The question is which strain along a shortest lattice vector under uniaxial stress brings the band gap of MgSnS2 (single layer) to 1.350 eV, within 0.005 eV. Calculations with LDA in SIESTA answer it. The available settings are 0, +1, +2 and +4 %. No others can be run.

Run one is at 0 %. It gives 1.444 eV. The first setting lay at the edge of the range. The resulting value was too high. The search could only continue in one direction. It continued with +1 %. The value there is 1.428 eV.

The direction was right, the step too short. So the search continues to +4 %. The result is 1.347 eV. This is within the tolerance. The search ends. Between the runs, the value 1.350 eV would fall at roughly +3.89 %.